At which biaxial strain in the (001) plane does the volume per atom of CrW2MoC4 (Pmm2) come to 9.68 Å³, within 0.01 Å³? Calculations with PBEsol, performed in VASP, are used to answer this. Only the following settings can be evaluated: -1.5, -1, -0.5 and 0 %.

The first run, at 0 %, gives 9.79 Å³. The value so far is too high. Since stretching a crystal usually gives it more volume, the next run uses −1 %, which gives 9.65 Å³. Since the target is bracketed by the runs at −1 % and 0 %, an intermediate setting of −0.5 % is chosen. The result is 9.72 Å³. No setting is found. The target of 9.68 Å³ falls between the results of −1 % and −0.5 %, which are adjacent settings, and neither is within the tolerance. The result for −1 %, 9.65 Å³, is the closer of the two. Linear interpolation gives about −0.79 % as the setting that would meet the target.

For reference, the complete set of runs is tabulated below in the sequence in which they were carried out.

```
strain (%),volume per atom (Å³)
0,9.79
-1,9.65
-0.5,9.72
```